How the lattice parameter c of TaSi2 (P6_222) depends on share of Si replaced by Ge

I ran MACE-MPA-0 in MACE to find the share of Si replaced by Ge at which TaSi2 (P6_222) reaches a lattice parameter c of 6.63 Å. The tolerance was 0.01 Å. At the moment the only settings I can compute are 0, 16.7, 66.7, 83.3 and 100 %.

I started at 100 %. That gives 6.88 Å. Since the first run already used a setting at the end of the range, there was nowhere to go but back. Its value had been too high. I moved to 83.3 %. That run gives 6.84 Å. That step went the right way but not far enough. So I went further, to 16.7 %. It gives 6.67 Å. A straight line through the last two runs reaches the target at about 1 %. The nearest available setting is 0 %, which gives 6.63 Å. This one is within the tolerance. The search is finished.

This table gives each run in the order I made it.

| share replaced (%) | c (Å) |
|---|---|
| 100 | 6.88 |
| 83.3 | 6.84 |
| 16.7 | 6.67 |
| 0 | 6.63 |